### Tuning the Fermi velocity of MgIrAs2 (R3m) by pressure

Target: a Fermi velocity of 4.972 ×10⁵ m/s for MgIrAs2 (R3m), with a tolerance of 0.020 ×10⁵ m/s. The setting to vary is the pressure, and the calculations use PBE in VASP 6.6.1. We can only run the calculations at 0, 1.5, 3, 4.5 and 6 GPa.

The first run, at 0 GPa, gives 4.736 ×10⁵ m/s.

The value from the first run, made at the extreme setting, is too low. With only one direction left, we take 3 GPa next. The result is 4.960 ×10⁵ m/s.

That result is close enough to the target of 4.972 ×10⁵ m/s, and we stop after two runs.